The task is to find the biaxial strain in the (010) plane at which Ba2SrTi3O9 (Amm2) has a band gap of 2.37 eV. A deviation of 0.01 eV is allowed. Each run is a calculation with r2SCAN, done in VASP. The structures used here come from an earlier relaxation with PBEsol. Calculations are available only at -4.5, -3, -1.5 and 0 %.

The first setting is 0 %. The value there is 2.50 eV. Since the first run sits at the end of the range and gives a value that is too high, only one direction is open. We try −3 %. This gives 2.44 eV. The direction was right. The step was too small. A run at −4.5 % gives 2.37 eV. The target of 2.37 eV is reached within the tolerance. The search ends after three runs.